For PdIr2 (I4/mmm), the question was at which strain along [001] under uniaxial stress its volume per atom would equal 14.39 Å³, within 0.02 Å³. It was answered with PET-MAD-S 1.6 calculations run in UPET 0.3.1. The settings open to the runs were limited to -4.5, -3, -1.5 and 0 %.

The search began at -3 %, which gave 14.29 Å³.

The last value was too low. The next setting, 0 %, was taken from the side indicated by the fact that stretching a crystal usually gives it more volume, and the run gave 14.44 Å³.

From the last two runs, a linear estimate placed the target near -1.0 %. The closest setting that could be used was -1.5 %, where the value was 14.36 Å³.

The search closed with no setting inside the tolerance. The results for -1.5 % and 0 %, two neighbouring settings, lay on either side of 14.39 Å³. Of these, -1.5 % was closer, giving 14.36 Å³. A linear estimate put the target at roughly -0.9 %.